The aim is to find the biaxial strain in the (0001) plane that gives AlAs (wurtzite) a band gap of 1.677 eV, to within 0.030 eV. Runs with PBE in Elk settle the question. Runs are available only at the following settings: 0, +1, +2 and +3 %.

The first run, at +1 %, gives 1.531 eV. The value is below the target, and a single run cannot tell the direction. A second run at +3 % gives 1.078 eV. The last two runs, joined by a straight line, give an estimate of about +0.4 %. The next run therefore goes to 0 %, the nearest available setting, giving 1.686 eV. The run at 0 %, with 1.686 eV, meets the target. The search needed three runs.